# Searching crystals that contain sulfur for a target minimum direct gap

Among 12 crystals that contain sulfur, one with a minimum direct gap of 0.77 eV is sought. The tolerance is 0.07 eV. Candidates are calculated one after the other with PBE in VASP 6.6.1. Before these calculations, the structures had been relaxed with r2SCAN. The mean atomic mass of every candidate is already known. It is listed below.

```
candidate           mean atomic mass (u)
ZnAg2SnS4 (I-4)                       66
ZnAg2SnS4 (Pmn2_1)                    66
NaMgAlS3 (C2/c)                       28
ZnAg2SnS4 (I-42m)                     66
Hg6TeSe3S2 (P2)                      136
BaNa2S2 (P-3m1)                       49
HgSO4 (Pmn2_1)                        49
CsAgMoS4 (F-43m)                      66
ZrSO (P4/nmm)                         46
AlCuS2 (I-42d)                        39
CsLiMoS4 (F-43m)                      52
Tl3AsSe2S (Cm)                       125
```

Earlier results cover crystals that contain sulfur. In them, a smaller minimum direct gap usually accompanies a higher mean atomic mass. That trend guides which candidate comes next. The search starts with Hg6TeSe3S2. The result is 0.68 eV. That is too low. The next candidate has a lower mean atomic mass. It is Tl3AsSe2S, with a mean atomic mass of 125 u. It gives 0.73 eV. This is the crystal sought. The search is complete.